I looked for one of 10 crystals of two elements with a transverse speed of sound of 3.9 km/s within 0.1 km/s, calculating the candidates one by one with MACE-MPA-0 in MACE 0.3.16.

The candidates' mean nearest-neighbour distances, from calculations done earlier, are set out in this table:

```
candidate,structure,mean nearest-neighbour distance (Å)
ScBi,rock salt,3.0109
TaCu,WC type,2.7667
Fe3As,Pm-3n,2.3667
Si3Sn5,P3m1,2.6080
PtMo2,R32,2.7591
SiC,Imm2,1.7584
CoRu,NiAs type,2.5771
NbH2,fluorite,1.9714
V3Mo,Cmcm,2.5939
Pd4Mo,I4/m,2.7502
```

Earlier results for crystals of two elements show that those with a larger mean nearest-neighbour distance mostly have a lower transverse speed of sound, and I used that to guide the choice.

PtMo2 was calculated first and gave a transverse speed of sound of 2.5 km/s. The value falls short, which calls for a smaller mean nearest-neighbour distance. Fe3As, with 2.3667 Å, gave 2.6 km/s. Being below the target, this pointed towards a smaller mean nearest-neighbour distance, so I took NbH2 next, with a mean nearest-neighbour distance of 1.9714 Å, and got 2.9 km/s. That is too low, so the next candidate had a smaller mean nearest-neighbour distance: SiC, at 1.7584 Å. It gave 5.4 km/s. I've come to the end of the search without finding a match. Going by the results so far and the rule we've been searching by, the crystal we want should have a mean nearest-neighbour distance between 1.7584 Å and 1.9714 Å, but none of the candidates I haven't yet tried falls in that range. Over four runs in all, the nearest I got was NbH2, at 2.9 km/s.